The aim is to find which of 10 crystals that contain lutetium has a bulk modulus of 45.07 GPa, within 4.00 GPa. The bulk modulus is calculated for one candidate at a time, with CHGNet 0.3.0 in the chgnet package.

For each candidate, the mean nearest-neighbour distance is available from earlier calculations. The table that follows gives these values.

```
candidate   structure  mean nearest-neighbour distance (Å)
LuMg        CsCl type                                3.231
LuCrFeO4          R3m                                2.049
Lu2Si2O7         C2/m                                1.744
LaLu2FeO6        Amm2                                2.139
Lu2O3             R-3                                2.178
LuMg3      Cu3Au type                                3.265
NaLuCo4O8       F-43m                                1.970
LaLu2AlO6        Amm2                                2.108
LuIn3      Cu3Au type                                3.259
LuZn        CsCl type                                3.033
```

For crystals that contain lutetium, earlier results link mean nearest-neighbour distance and bulk modulus. Those with a larger mean nearest-neighbour distance mostly have a lower bulk modulus. This relation guides the choice.

The first calculation is for LuIn3. It yields a bulk modulus of 57.64 GPa. The result is above the target. The next candidate, LuMg3, has a larger mean nearest-neighbour distance of 3.265 Å and gives 46.13 GPa. This value is within the tolerance. The search thus ends after two runs with this crystal.